### Tuning the mean nearest-neighbour distance of LaAlO3 (cubic perovskite) by biaxial strain in the (001) plane

Using VASP with r2SCAN, we searched for the biaxial strain in the (001) plane that brought the mean nearest-neighbour distance of LaAlO3 (cubic perovskite) to 2.0551 Å, within a tolerance of 0.0010 Å. Only the settings -2, -1, 0, +1 and +2 % were available for the calculations.

The search began at 0 %, which gave 2.0486 Å. The result was too low, so the next setting was taken on the side indicated by the relation that stretching a crystal usually moves its atoms apart. +1 % was then calculated, giving 2.0514 Å. Drawing a straight line through the last two points gave an estimate of about +2.3 %. The nearest available setting was +2 %, which gave 2.0546 Å. With this value within the tolerance, the search ended.